This part of the work searches over biaxial strain in the (0001) plane for HfTi2CN2 (P3m1) until its density matches 8.119 g/cm³ to within 0.020 g/cm³, using PBE calculations in VASP. Runs are only possible at -1, 0, +1 and +2 %.

Starting from 0 %, we get 8.229 g/cm³. Our current value is too high, and stretching a crystal usually lowers its density. That tells us which side to search, so the next setting was +2 %, giving 8.010 g/cm³. A straight line through the last two runs reaches the target at about +1.0 %. The nearest setting we can use is +1 %, which gives 8.118 g/cm³. With that inside the tolerance, we can stop. The search used three runs altogether.